Calculations at the LDA level with CP2K 2026.2 were used to find the biaxial strain in the (001) plane for which the volume per atom of Mg2AlAgSe4 (I-42m) equals 24.68 Å³ to within 0.01 Å³. Only the settings 0, +0.8, +1.6 and +2.4 % could be sampled in the calculations.

The search was started at +1.6 %, where 24.89 Å³ was found. The value obtained so far was too high. Since stretching a crystal usually gives it more volume, the search moved to +0.8 %, which gave 24.80 Å³. The target is reached at about -0.27 % according to a straight line through the last two results. At 0 %, the closest available setting, 24.69 Å³ was found. The target of 24.68 Å³ is thus met within the tolerance, and the search was concluded after three runs.